The aim was to find the strain along [001] under uniaxial stress at which the effective electron mass of Zr3HfO8 (P-4m2) reached 0.963 mₑ, within 0.004 mₑ. This was determined by calculations with PBE in CP2K 2026.2. Only the settings 0, +1.2, +2.4 and +3.6 % were accessible to the calculations.

At 0 %, the initial calculation yielded 0.882 mₑ.
Since the first run already lay at an end of the range and fell below the target, the remaining choices lay on a single side. The search moved to +2.4 %, where the result was 0.938 mₑ.
A linear estimate from the last two runs placed the target near +3.5 %. The run was made at the closest available setting, +3.6 %, and gave 0.964 mₑ.
This met the target of 0.963 mₑ within the tolerance, and no further runs were made.